The task: among 11 crystals with the wurtzite structure, find one whose maximum zone-centre phonon frequency without LO shift is 94 cm⁻¹, within 20 cm⁻¹. We run CHGNet 0.3.0 in the chgnet package for one crystal at a time.

Here is the mean nearest-neighbour distance of each candidate, as found in earlier calculations.

```
candidate  mean nearest-neighbour distance (Å)
HgS                                       2.59
ZnS                                       2.36
CdS                                       2.57
LiCl                                      2.41
SiC                                       1.89
CuH                                       1.73
ZnO                                       2.00
LiF                                       1.90
InAs                                      2.68
HgSe                                      2.70
CdTe                                      2.87
```

Among crystals with the wurtzite structure, a larger mean nearest-neighbour distance mostly goes with a lower maximum zone-centre phonon frequency without LO shift, according to earlier results. That helps us pick the next candidate.

We start with CdS. The result is 240 cm⁻¹.

We are above the target. So we look for a larger mean nearest-neighbour distance. InAs, at 2.68 Å, gives 140 cm⁻¹.

Draw a straight line through the last two results. It reaches the target near a mean nearest-neighbour distance of 2.73 Å. The closest remaining candidate is HgSe (2.70 Å), and it gives 147 cm⁻¹.

The result for HgSe moved away from the target. That goes against the rule of thumb. So the mean nearest-neighbour distance is not all that counts. The search goes on. We are above the target. So we look for a larger mean nearest-neighbour distance. CdTe, at 2.87 Å, gives 105 cm⁻¹.

It meets the target within the tolerance. We have found our crystal.